## Screening densities of crystals that contain selenium

Goal: find, among 11 crystals that contain selenium, a crystal whose density is 5.6 g/cm³ within 0.1 g/cm³. Calculations use revPBE+D3(BJ) in SIESTA, one candidate at a time. Below, each candidate with its mean atomic mass, which is known beforehand.

```
candidate,mean atomic mass (u)
SrMgTeSe (R3m),80
InSe (C2/m),97
BaMgTeSe (R3m),92
CdSe (wurtzite),96
Cd5HgTe2SeS3 (Pm),99
SnSeS (P3m1),77
Ga3InSe4 (P3m1),80
GaAgSe2 (I-42d),84
Ga2TeSe (R3m),87
Mg3Se2S (I-4m2),44
Zn3Se2S (I-4m2),64
```

Within crystals that contain selenium, earlier results mostly pair a higher mean atomic mass with a higher density. The selection follows this.

1. A first calculation on Ga3InSe4 returns 5.1 g/cm³.
2. Too low. Next is Ga2TeSe, which has a higher mean atomic mass (87 u), giving 5.2 g/cm³.
3. Below target, so the next pick is BaMgTeSe, whose mean atomic mass, 92 u, is higher. Result: 5.1 g/cm³.
4. Moving on, since the result for BaMgTeSe went away from the target and does not fit the tendency. The mean atomic mass does not settle everything. With the value too low, InSe comes next for its higher mean atomic mass of 97 u, and it gives 6.4 g/cm³.
5. A linear estimate from the last two results places the target near a mean atomic mass of 94 u. The closest remaining candidate is CdSe (96 u), which gives 5.6 g/cm³.

Close enough to 5.6 g/cm³. This crystal is the one, found after five runs.